# Screening crystals that contain lead by effective electron mass

The task is to find, among 10 crystals that contain lead, a crystal whose effective electron mass is 0.272 mₑ to within 0.030 mₑ. I run r2SCAN+rVV10 calculations in the unnamed plane-wave code for one candidate after another. All structures come from an earlier relaxation with PBEsol.

For each candidate, the band gap is known from earlier calculations and is given here.

```
candidate   structure  band gap (eV)
HfSi4PbN8          Pm          1.324
Ge2PbTe2Se         P1          0.777
Si3GePbC5         R3m          0.375
CdPbTe2            Cm          1.099
Si2Ge2PbC5        R3m          0.360
Ge4PbC5           R3m          0.932
Zr2TiPb3O9       Amm2          3.047
ZnHgPb2S4          Cm          0.904
Pb8Te4Se3S       R-3m          0.672
Pb8Te4SeS3       R-3m          0.716
```

For crystals that contain lead, earlier results suggest that the effective electron mass is mostly larger where the band gap is larger. I let this guide the search.

My first calculation is for Ge4PbC5, and it gives 0.343 mₑ.

The result lies above the target. Next I take Pb8Te4SeS3, with a smaller band gap of 0.716 eV, and obtain 0.146 mₑ.

If I draw a straight line through the last two results, the target falls at a band gap of about 0.854 eV. The closest remaining candidate is ZnHgPb2S4, at 0.904 eV, and it yields 0.266 mₑ.

With this crystal I have found the one with 0.272 mₑ, after three runs in all.